# Tuning the lattice parameter a of GeSe2 (I-42d) by pressure

For GeSe2 (I-42d), the pressure is adjusted until the lattice parameter a comes to 5.993 Å, within 0.040 Å. The lattice parameter a is calculated with HSE06 in the unnamed plane-wave code. Runs are available only at 0, 2, 4, 6 and 8 GPa.

At 2 GPa, the first run gives 5.674 Å. So far the result is too low. Because pressure usually shortens the lattice parameters, the search moved to 0 GPa. That run gave 6.010 Å. No further runs are needed. The tolerance is met.